## Search over biaxial strain in the (110) plane for a prescribed mean nearest-neighbour distance of CsCaCl3 (cubic perovskite)

To identify the biaxial strain in the (110) plane giving a mean nearest-neighbour distance of 2.9464 Å (tolerance 0.0060 Å) for CsCaCl3 (cubic perovskite), we performed PBE calculations in the unnamed code at several settings. Runs are available at -3, -1.5, 0, +1.5 and +3 % and at no other settings.

A calculation at 0 % gives a value of 2.9588 Å. Given that stretching a crystal usually moves its atoms apart, and that the value found so far is too high, the search continues at -1.5 %. The result there is 2.9291 Å. No available setting meets the tolerance. The target, 2.9464 Å, lies between the results for the neighbouring settings -1.5 % and 0 %, of which 0 % comes closer, at 2.9588 Å. Interpolating linearly between them places the target at approximately -0.6 %.